# Crystals of three elements and their elastic constants C13: finding the one we needed

Here the task was to find, among 11 crystals of three elements, a crystal with an elastic constant C13 of 103.87 GPa (tolerance 4.00 GPa). We worked through them one by one with SevenNet-0+D3(BJ) calculations in SevenNet 0.13.0.

The table below gave the mean nearest-neighbour distance for every candidate, taken from earlier calculations.

```json
[
  {"candidate": "LiBiO3", "structure": "R-3c", "mean nearest-neighbour distance (Å)": 1.95},
  {"candidate": "Ca2NCl", "structure": "P-3m1", "mean nearest-neighbour distance (Å)": 2.56},
  {"candidate": "ScIn3O6", "structure": "R3", "mean nearest-neighbour distance (Å)": 2.12},
  {"candidate": "CuAgCl2", "structure": "P-4m2", "mean nearest-neighbour distance (Å)": 2.38},
  {"candidate": "Si6GeC7", "structure": "R3m", "mean nearest-neighbour distance (Å)": 1.89},
  {"candidate": "MgGeO3", "structure": "R32", "mean nearest-neighbour distance (Å)": 1.94},
  {"candidate": "MgGeBr6", "structure": "R3", "mean nearest-neighbour distance (Å)": 2.52},
  {"candidate": "MnCdSe2", "structure": "R3m", "mean nearest-neighbour distance (Å)": 2.55},
  {"candidate": "Ti2N2O", "structure": "I4/mmm", "mean nearest-neighbour distance (Å)": 1.89},
  {"candidate": "Ca2HN", "structure": "P-3m1", "mean nearest-neighbour distance (Å)": 2.46},
  {"candidate": "Y4P2O3", "structure": "P-6m2", "mean nearest-neighbour distance (Å)": 2.43}
]
```

Earlier results for crystals of three elements showed that those with a larger mean nearest-neighbour distance mostly had a lower elastic constant C13. We used that to guide the choice.

The first candidate was Ca2HN, and its elastic constant C13 came out as 17.00 GPa. It was too low, so we went for a crystal with a smaller mean nearest-neighbour distance. That was Si6GeC7, at 1.89 Å, and it came out at 103.63 GPa. That result met the target, and we were done after two runs.